# The biaxial strain in the (0001) plane at which WN (WC type) reaches a target Fermi velocity

For WN (WC type), we search for the biaxial strain in the (0001) plane that gives a Fermi velocity of 7.22 ×10⁵ m/s, within 0.01 ×10⁵ m/s, using PBEsol as implemented in VASP. We compute this quantity only at 0, +1, +2 and +3 %.

Starting at 0 %, we obtain a value of 7.24 ×10⁵ m/s. Because the first run sits at an extreme setting and its value exceeds the target, every remaining candidate lies on one side. The next run uses +2 % and yields 7.12 ×10⁵ m/s.

The target lies between the results at 0 % and +2 %, so we run at +1 % next, which gives 7.22 ×10⁵ m/s. This result lies within the tolerance, and the search ends.